Screening crystals of space group C2/m for a given density

Among 16 crystals of space group C2/m, a crystal is sought whose density is 4.0 g/cm³ ± 0.3 g/cm³. Candidates are calculated one by one with PBE in Quantum ESPRESSO 7.5.

For every candidate the mean atomic mass is available in advance:

| candidate | mean atomic mass (u) |
|---|---|
| Sr2ZrRuO6 | 46.4 |
| Al6Cu2Rh | 43.5 |
| Hf5N5O2 | 82.9 |
| Ca4AsPI2 | 65.0 |
| Si4Ge | 37.0 |
| LuYSi2O7 | 39.3 |
| Y6GaInN8 | 51.9 |
| LiNbO3 | 29.6 |
| BaPd2As2 | 100.0 |
| LaScCu2O4 | 46.9 |
| Ta5NbC6 | 89.1 |
| YSc2N3 | 36.8 |
| Mg4ZnO5 | 24.3 |
| Zr2Si3Sb | 64.7 |
| Zr2GaSi3 | 56.1 |
| Y3InN4 | 54.7 |

Among crystals of space group C2/m, a higher mean atomic mass has in earlier results mostly gone with a higher density. The choice of candidates follows this rule.

Run 1: Zr2GaSi3, 5.4 g/cm³.

The result exceeds the target. The next candidate has a lower mean atomic mass: Sr2ZrRuO6 (46.4 u), giving 5.8 g/cm³.

Deviation: the result for Sr2ZrRuO6 lies further from the target, although its mean atomic mass suggested otherwise. The mean atomic mass is not decisive by itself. The search is continued. Since the value lies above the target, LiNbO3 is chosen for its lower mean atomic mass of 29.6 u. It yields 3.9 g/cm³.

This is the crystal sought. The search is complete after three runs.